We searched among 12 crystals that contain indium for one with an effective electron mass of 0.09 mₑ, within 0.01 mₑ, calculating the effective electron mass with rSCAN in GPAW 26.7.0 for one candidate at a time. All calculations were performed on structures that had previously been relaxed with PBEsol.

The following table gives, for each candidate, the minimum direct gap known from earlier calculations.

```
candidate  structure  minimum direct gap (eV)
Al4GaInN6         Cm                    2.874
In2S3           R-3c                    1.316
Sc2GaInO6         R3                    4.077
AlInAs2        P-4m2                    1.184
VInC2            R3m                    1.366
ZnIn4CdO8      F-43m                    1.720
AlGaIn2O6      P-6m2                    2.748
GaIn3P4        P-43m                    1.290
AlGaIn2S6      P-6m2                    0.819
AlInO3      P6_3/mmc                    3.310
GaInS2        Pmn2_1                    2.143
InAlN2           R3m                    1.243
```

Among crystals that contain indium, earlier results indicate that a larger minimum direct gap is mostly accompanied by a larger effective electron mass. This relation was used to select the next candidate. The first candidate, Al4GaInN6, gives an effective electron mass of 0.27 mₑ. As the value lies above the target, the search continued with ZnIn4CdO8, which has a smaller minimum direct gap of 1.720 eV and gives 0.20 mₑ. The value exceeds the target, and we therefore selected AlInAs2, whose minimum direct gap of 1.184 eV is smaller. Its calculation gives 0.08 mₑ. This crystal is therefore the one sought, and the search ended after three runs.